## Matching a target transverse speed of sound within crystals that contain indium

This section searches 11 crystals that contain indium for a transverse speed of sound of 2.527 km/s, with a tolerance of 0.100 km/s. The transverse speed of sound is calculated for each candidate in turn, with PET-OMAD-S in UPET 0.3.1. The table below lists the volume per atom of every candidate, taken from earlier calculations.

```json
[
  {"candidate": "InTlS2", "structure": "R-3m", "volume per atom (Å³)": 23.4},
  {"candidate": "AlIn2SbP2", "structure": "P3m1", "volume per atom (Å³)": 26.3},
  {"candidate": "LiIn2Pt", "structure": "Heusler", "volume per atom (Å³)": 17.3},
  {"candidate": "Sc4AlInN6", "structure": "C2/m", "volume per atom (Å³)": 10.9},
  {"candidate": "GaIn3As2P2", "structure": "R3m", "volume per atom (Å³)": 25.5},
  {"candidate": "GaInS3", "structure": "C2/m", "volume per atom (Å³)": 21.5},
  {"candidate": "InI", "structure": "Cmcm", "volume per atom (Å³)": 34.5},
  {"candidate": "ScInCu2", "structure": "Heusler", "volume per atom (Å³)": 15.7},
  {"candidate": "ZrIn3N4", "structure": "Pm-3m", "volume per atom (Å³)": 12.6},
  {"candidate": "ScAl2InN4", "structure": "P2/m", "volume per atom (Å³)": 10.0},
  {"candidate": "In2CS", "structure": "R3m", "volume per atom (Å³)": 20.6}
]
```

Among crystals that contain indium, a larger volume per atom has mostly gone with a lower transverse speed of sound in earlier results, and the search uses this as a guide.

First, In2CS is calculated. Its transverse speed of sound is 2.374 km/s. Too low, so LiIn2Pt is tried next, with a smaller volume per atom of 17.3 Å³. Its result is 1.630 km/s. This step, to LiIn2Pt, went against the rule of thumb and away from the target. The volume per atom is therefore not everything, and the search continues. To bring the value up, a crystal with a smaller volume per atom is chosen: ZrIn3N4, at 12.6 Å³. It gives 3.360 km/s. A linear estimate places the target at a volume per atom of about 14.9 Å³. The nearest candidate still available is ScInCu2, with 15.7 Å³, and its result is 2.475 km/s. Since the value is within the tolerance, this crystal is the answer, and no further crystals need to be checked.